Locating the biaxial strain in the (001) plane at which Fe4Co (Fmmm) reaches a target volume per atom

This section describes a search: at which biaxial strain in the (001) plane does the volume per atom of Fe4Co (Fmmm) come to 11.3 Å³, within 0.1 Å³? The calculations were done with PBEsol, using Quantum ESPRESSO. Keep in mind that calculations can be run only at -1, 0, +1 and +2 %, so the answer has to be one of these settings.

Our starting point is 0 %, which gives 11.0 Å³.

The result so far is too low, and stretching a crystal usually gives it more volume. On that basis the search continues with +2 %, which returns 11.3 Å³.

The result lies within the tolerance, which completes the search after two runs.